## Volume per atom of PdTe2 (CdI2 type) and the pressure required for a given value

At what pressure does the volume per atom of PdTe2 (CdI2 type) reach 24.01 Å³, within 0.10 Å³? Calculations with MACE-MPA-0 in MACE 0.3.16 are used to answer this. Only the settings 0, 1.5, 3 and 6 GPa may be used for the runs.

Starting at 0 GPa, one obtains 25.41 Å³. The search has so far produced a value that is too high. Because pressure lowers the volume per atom, it proceeds to 1.5 GPa, where the result is 24.64 Å³.

A straight line through the last two runs reaches the target at about 2.7 GPa. The nearest available setting, 3 GPa, gives 24.06 Å³. This falls within the tolerance of the target, so the search ends.